### Screening crystals that contain silicon for a target minimum direct gap

Which of 16 crystals that contain silicon has a minimum direct gap of 1.44 eV, within 0.20 eV? The minimum direct gap is calculated for one candidate at a time with r2SCAN in VASP.

For each candidate, the formation energy is already known from earlier calculations:

```
candidate     structure  formation energy (eV/atom)
ZrHfSiO6           P3m1                       -3.07
SiGe2SnO8           P-1                       -2.07
TiPtSi     half-Heusler                       -1.06
SiCO4             P-6m2                       -1.78
Ag2SiPbO4         P-6m2                       -0.92
Si3Sn9O16          C222                       -1.86
Ca2SiO4            Pnma                       -3.35
SiGe2            Pmn2_1                        0.02
ZrSiO4            P-4m2                       -2.82
HfTiSi2O8            P3                       -3.21
Si3GeO8              P1                       -2.68
Si3SnC2            P321                        0.31
ZrSi2C3           I-4m2                       -0.13
SiSn               Pnnm                        0.13
Si2Sn             I-4m2                        0.15
ZrSiN2O              Cc                       -2.04
```

In earlier results for crystals that contain silicon, formation energy and minimum direct gap have mostly moved in opposite directions, a higher formation energy going with a smaller minimum direct gap. This helps decide which candidate to try. First, SiCO4 is calculated. Its minimum direct gap is 6.16 eV. To bring the value down, a crystal with a higher formation energy is chosen: Si3SnC2, at 0.31 eV/atom. It gives 1.59 eV. That matches the target of 1.44 eV, and the search stops with this crystal.